Here we have 10 crystals of space group P2_1/c, and we look for one with a shear modulus of 94 GPa, within 2 GPa. The shear modulus is calculated for one candidate at a time with PET-OMat-S in UPET. Earlier calculations give us the mean nearest-neighbour distance of every candidate, listed here:

<table>
<tr><th>candidate</th><th>mean nearest-neighbour distance (Å)</th></tr>
<tr><td>VWO4</td><td>1.995</td></tr>
<tr><td>Pd2SiGe</td><td>2.482</td></tr>
<tr><td>Cu2BiS3</td><td>2.282</td></tr>
<tr><td>YNbO4</td><td>2.037</td></tr>
<tr><td>TiCo2NiSi2</td><td>2.327</td></tr>
<tr><td>GaIr2Ge</td><td>2.519</td></tr>
<tr><td>ScNbO4</td><td>2.020</td></tr>
<tr><td>PdIrGe2</td><td>2.488</td></tr>
<tr><td>IrMoO4</td><td>1.996</td></tr>
<tr><td>HfO2</td><td>2.080</td></tr>
</table>

Earlier results tell us something useful about crystals of space group P2_1/c: when the mean nearest-neighbour distance is larger, the shear modulus is mostly lower. This guides which candidate we pick. For TiCo2NiSi2, the first one we try, the shear modulus is 62 GPa. Since the result is too low, the next candidate should have a smaller mean nearest-neighbour distance. We take YNbO4 (2.037 Å) and get 80 GPa. To bring the value up, we go to a crystal with a smaller mean nearest-neighbour distance: VWO4, at 1.995 Å. This gives 95 GPa. This crystal meets the target of 94 GPa, so no more candidates need to be checked. In total the search took three runs.